**Strain along [010] under uniaxial stress needed for a given volume per atom in As2Se3 (C2/m)**

Which strain along [010] under uniaxial stress gives As2Se3 (C2/m) a volume per atom of 24.08 Å³, to within 0.01 Å³? HSE06+D3 runs in VASP 6.6.1 settle this. The accessible settings are limited to -2, -1, 0, +1 and +2 %.

The search starts at +2 %, which gives 24.24 Å³. So far the value is too high, and stretching a crystal usually gives it more volume. Hence the next run uses 0 %. Result: 24.15 Å³.

A linear estimate from the last two runs gives about -1.6 %. The next run uses the nearest setting, -2 %, and gives 24.04 Å³. A straight line through the last two runs reaches the target at about -1.3 %. The nearest available setting is -1 %, which gives 24.09 Å³. The result is close enough to 24.08 Å³, and the search is complete after four runs.